We want to find the share of As replaced by P at which Al3Ga2InAs6 (Cm) has a lattice parameter c of 9.4039 Å, give or take 0.0200 Å. To get there, we run PBEsol in the unnamed code. We can only run it at 0, 16.7, 66.7, 83.3 and 100 %, so those are the settings to pick from.

We start at 16.7 % and get 9.5826 Å.

The value is above the target, but one run doesn't tell us which way to move. At 66.7 % we get 9.4145 Å. This is close enough to 9.4039 Å, within the tolerance, so the search is done after two runs.